This part of the report searches for the strain along [11-20] under uniaxial stress that gives Mg3Sb2 (P-3m1) a uniaxial stress of -1.07 GPa, within 0.10 GPa, based on calculations with PBEsol in VASP. Only the settings -2, -1, +1 and +2 % were available for the runs.

I started with a run at +1 %, which gives 0.49 GPa. It is known that more stretching needs more tensile stress. As the current value was too high, this pointed towards -2 %, and that run returned -1.11 GPa. This is close enough to the target of -1.07 GPa, so the search ended after two runs.